Calculations with r2SCAN, performed in VASP for one candidate at a time, are used to find which of 13 films with (001) faces has an ionisation energy of 5.3 eV to within 0.2 eV. The calculations were performed on structures that had been relaxed with PBE beforehand.

The band gap of each candidate is known from earlier calculations and is listed below.

```
candidate     crystal structure              film  band gap (eV)
Na4IrO4(001)               I4/m             7.1 Å           0.77
SrCO3(001)                 Pnma            12.7 Å           4.44
AlPO4(001)                 P2_1             9.0 Å           4.31
SrO(001)              rock salt             7.8 Å           2.82
LaNbO4(001)              I4_1/a            11.7 Å           4.29
PbS(001)              rock salt             9.0 Å           1.26
ScAlO3(001)                Pnma             5.0 Å           3.70
SiO2(001)              P4_12_12            10.6 Å           4.14
GeO2(001)                rutile             4.4 Å           0.88
Si2Ge(001)                 C2/c  16.2 Å, H-capped           0.83
LuN(001)              rock salt            11.8 Å           0.63
MgO(001)                  Pm-3n             9.4 Å           1.06
HfO2(001)              I4_1/amd             7.9 Å           4.17
```

Earlier results for films with (001) faces show that those with a larger band gap mostly have a higher ionisation energy. This guides the choice of candidates.

Starting with LaNbO4(001), one obtains an ionisation energy of 7.2 eV.

Since the result is too high, the search moves to a smaller band gap. The candidate SrO(001), whose band gap is 2.82 eV, gives 3.7 eV.

A straight line through the last two results puts the target at a band gap of about 3.49 eV. Of the remaining candidates, ScAlO3(001) comes closest, at 3.70 eV, and gives 6.3 eV.

No untried candidate has a band gap between 2.82 eV and 3.70 eV, which is the range indicated by the results so far and by the rule guiding the search. The search is therefore closed after three runs. The closest result was 6.3 eV, for ScAlO3(001).